**A search among crystals of space group P31m for a given volume per atom**

This section reports on a search among 12 crystals of space group P31m for one with a volume per atom of 11.815 Å³, with a tolerance of 0.600 Å³. Each candidate is calculated in turn with HSE06 in the unnamed plane-wave code. Each candidate's mean atomic mass, known beforehand, is given in the following table.

| candidate | mean atomic mass (u) |
|---|---|
| Ga6As5N | 67 |
| Ti5NbC3 | 41 |
| LiAl3Ag2Te6 | 89 |
| Li2Al3AgTe6 | 81 |
| Hf5NbC3 | 113 |
| AlGa2Ag3S6 | 57 |
| Si6Ge5C | 45 |
| Al2GaAg3S6 | 53 |
| NbV5C3 | 43 |
| Ta5NbC3 | 115 |
| Si6GeC5 | 25 |
| Sc6AsN5 | 35 |

Among crystals of space group P31m, earlier results indicate that a higher mean atomic mass mostly goes with a larger volume per atom. The selection of candidates is guided accordingly.

The first candidate is Ta5NbC3, whose volume per atom comes out as 13.758 Å³. The last result is too high, so a crystal with a lower mean atomic mass was taken next: Hf5NbC3, with a mean atomic mass of 113 u. It gave 16.088 Å³. The outcome for Hf5NbC3 departs from the rule of thumb, as it moved away from the target. This shows that mean atomic mass alone does not decide the matter. The search goes on. As the value is too high, the search moved to a lower mean atomic mass, taking LiAl3Ag2Te6 (89 u). The outcome was 26.756 Å³. The result for LiAl3Ag2Te6 did not follow the rule of thumb and moved away from the target. The mean atomic mass is therefore not the sole determinant, and the search continues. Since the value exceeds the target, the next candidate was chosen with a lower mean atomic mass. This is Si6GeC5, at 25 u, and the result was 11.698 Å³. Si6GeC5, with a result of 11.698 Å³, fulfils the target, and the search is complete.